Calculations with PET-OMat-S in UPET 0.3.1 serve to find the pressure that brings the mean nearest-neighbour distance of CoPt (WC type) to 2.6344 Å, to within 0.0020 Å. Calculations are available only at 0, 2, 4, 6 and 8 GPa, so the answer must be chosen from these settings.

The search begins at 0 GPa with a value of 2.6430 Å. It is known that pressure usually brings the atoms closer together. The present value is too high, so the search moves to 4 GPa and obtains 2.6255 Å. A straight line through the two latest results gives about 2.0 GPa for the target. The nearest available setting, 2 GPa, yields 2.6343 Å. With this result inside the tolerance, the search stops.

For reference, the runs described above are listed below in the order of execution.

| pressure (GPa) | mean nearest-neighbour distance (Å) |
|---|---|
| 0 | 2.6430 |
| 4 | 2.6255 |
| 2 | 2.6343 |